The pressure that gives Mg2Co3Cu3C2 (P-4m2) a chosen mean nearest-neighbour distance

At which pressure does the mean nearest-neighbour distance of Mg2Co3Cu3C2 (P-4m2) reach 2.0361 Å? A deviation of 0.0010 Å is allowed. The runs use r2SCAN in VASP. The settings at which a calculation may be performed are restricted to 0, 2.5, 5 and 7.5 GPa.

At 2.5 GPa, the first run yields 2.0446 Å. So far the result was too high. It is known that pressure usually brings the atoms closer together. That pointed to 7.5 GPa as the next setting. The run gave 2.0284 Å.

A linear estimate puts the target near 5.1 GPa. The nearest setting available is 5 GPa. There the result is 2.0362 Å. This is within the tolerance. The search ends here.